# Selecting from crystals that contain tantalum by effective electron mass

Which of 12 crystals that contain tantalum has an effective electron mass of 0.664 mₑ, within 0.060 mₑ? The effective electron mass is calculated for one candidate at a time with PBEsol in VASP.

The table below lists the band gap of each candidate, taken from earlier calculations.

| candidate | structure | band gap (eV) |
|---|---|---|
| LuTa3O9 | P2_1/m | 3.40 |
| ScTa2AlO8 | P2 | 3.52 |
| Ta2Fe2BiSb | P-4m2 | 0.83 |
| Ta4Nb2O15 | Cm | 2.78 |
| Sc2TaNbGe4O16 | C2 | 2.98 |
| Ta2CdO6 | C2/m | 3.67 |
| TaPO5 | C2/c | 3.64 |
| Na2Ta4O11 | R-3c | 3.50 |
| CsLiTa2O6 | P4/mmm | 1.94 |
| TaNbGa2O8 | I-42d | 2.09 |
| LiLaTa2O7 | I-4m2 | 2.21 |
| NaLiTa2O6 | Pmm2 | 2.16 |

In earlier results for crystals that contain tantalum, those with a larger band gap were mostly the ones with a larger effective electron mass. This is used to pick the next candidate.

For Sc2TaNbGe4O16, the first candidate, the result is 2.810 mₑ. Too high. Moving to a smaller band gap, the next choice is Ta2Fe2BiSb (0.83 eV), which yields 0.360 mₑ. For CsLiTa2O6, chosen for its larger band gap of 1.94 eV after a result that was too low, the calculation gives 0.388 mₑ. This is too low, so a crystal with a larger band gap comes next: LiLaTa2O7, whose band gap is 2.21 eV. It gives 0.500 mₑ. From a linear estimate through the last two results, the target lies near a band gap of 2.61 eV. The closest remaining candidate is Ta4Nb2O15, at 2.78 eV, which gives 1.787 mₑ. After five runs, the search ends without a match. The results and the guiding rule place the band gap of the wanted crystal between 2.21 eV and 2.78 eV, but no candidate not yet tried lies in that interval. Closest result: LiLaTa2O7, with 0.500 mₑ.